Which of the crystals of space group P4/mmm that contain oxygen has the wanted mean nearest-neighbour distance

Which of 8 crystals of space group P4/mmm that contain oxygen has a mean nearest-neighbour distance of 2.180 Å, within 0.003 Å? The mean nearest-neighbour distance is calculated with PBEsol+U in SIESTA, one candidate at a time.

The following table gives the known mean atomic mass of every candidate.

```
candidate  mean atomic mass (u)
CaTi2PbO6                 43.90
BaCaTi2O6                 36.91
Ba2TiSnO6                 53.72
BaSrTi2O6                 41.67
Ba2HfTiO6                 59.70
CaTi2SnO6                 35.05
BaTiSO2                   49.85
LaTi2AgO6                 43.85
```

For crystals of space group P4/mmm that contain oxygen, previous results suggest a simple guide: where the mean atomic mass is higher, the mean nearest-neighbour distance is mostly larger as well. The candidates are picked with this in mind. For LaTi2AgO6, the first candidate, the calculated mean nearest-neighbour distance is 2.092 Å. Because this is too low, we try Ba2TiSnO6, which has a higher mean atomic mass (53.72 u), and obtain 2.176 Å. The result falls short, and the next choice is Ba2HfTiO6, whose mean atomic mass of 59.70 u is higher. It yields 2.181 Å. This crystal is the one that was looked for, so the search ends here.